At which pressure does Ga2Pt (antifluorite) have a volume per atom of 17.29 Å³? We accept a deviation of 0.04 Å³. The calculations use PBE in GPAW 26.7.0. Only the settings 0, 2, 4 and 6 GPa can be used for the runs.

The search starts at 4 GPa, with a result of 17.53 Å³. With 6 GPa we get 17.28 Å³. We chose this setting because the last value was too high and pressure lowers the volume per atom. That meets the target of 17.29 Å³. No more runs are needed. An interpolation between the runs puts exactly 17.29 Å³ at about 5.92 GPa.